Problem: find a crystal among 8 crystals of space group P-3m1 with a mean nearest-neighbour distance of 2.89 Å, within 0.03 Å. Method: calculate the mean nearest-neighbour distance with PBEsol in VASP, candidate by candidate.

Each candidate's mean atomic mass is already available, as the table shows.

| candidate | mean atomic mass (u) |
|---|---|
| Ti4Fe2CN | 41.15 |
| AuSn2Sb | 139.04 |
| Li2SnN2 | 32.12 |
| TlIr2Ge2 | 146.82 |
| Lu2InN3 | 84.46 |
| Ta2NbC3 | 81.81 |
| Zr2HfSe6 | 92.75 |
| LaSc2AlO6 | 35.18 |

For crystals of space group P-3m1, earlier results show that mean atomic mass and mean nearest-neighbour distance mostly rise together: a higher mean atomic mass usually means a larger mean nearest-neighbour distance. The choice follows from this. The search starts with LaSc2AlO6, which gives 2.09 Å. The result is below the target. We therefore turn to a crystal with a higher mean atomic mass, namely AuSn2Sb (139.04 u), and obtain 2.90 Å. This crystal meets the target of 2.89 Å within the tolerance, so it is the one we wanted.